Crystals of space group Cmmm that contain oxygen: locating a crystal by its maximum zone-centre phonon frequency without LO shift

Target: maximum zone-centre phonon frequency without LO shift equal to 714 cm⁻¹ within 4 cm⁻¹, among 9 crystals of space group Cmmm that contain oxygen. Method revPBE, code SIESTA, one candidate per run.

Known volumes per atom from earlier calculations, per candidate:

| candidate | volume per atom (Å³) |
|---|---|
| SnSiO4 | 10.54 |
| TaIrO4 | 11.65 |
| HfGeO4 | 11.64 |
| ZrSiO4 | 10.70 |
| SiGeO4 | 9.12 |
| TiSiO4 | 9.51 |
| GeSnO4 | 11.59 |
| TiWO4 | 11.21 |
| HfSiO4 | 10.54 |

The choice is guided by earlier results for crystals of space group Cmmm that contain oxygen, where a larger volume per atom mostly came with a lower maximum zone-centre phonon frequency without LO shift.

The first run, for SiGeO4, gives 833 cm⁻¹. That is above target. Next is ZrSiO4, with a larger volume per atom of 10.70 Å³. Result: 808 cm⁻¹. Too high, so next a crystal with a larger volume per atom: TaIrO4 (11.65 Å³), which gives 711 cm⁻¹. This crystal meets the target within the tolerance. Total: three runs.